Setting the minimum direct gap of CdSiGeSnO7 (P1) by varying the strain along [010] under uniaxial stress

At which strain along [010] under uniaxial stress does the minimum direct gap of CdSiGeSnO7 (P1) reach 4.520 eV, within 0.006 eV? Runs with mBJ in VASP answer this. The crystal structures were relaxed beforehand with r2SCAN. The available settings are -2.4, -1.2, 0, +1.2 and +2.4 %. No other setting can be run.

At −2.4 %, the first calculation gives 4.541 eV.

The search began at the limit of the available settings, and the result there was too high. With only one direction left open, the next run took −1.2 % and returned 4.521 eV. Since the result is within the tolerance, the search ends.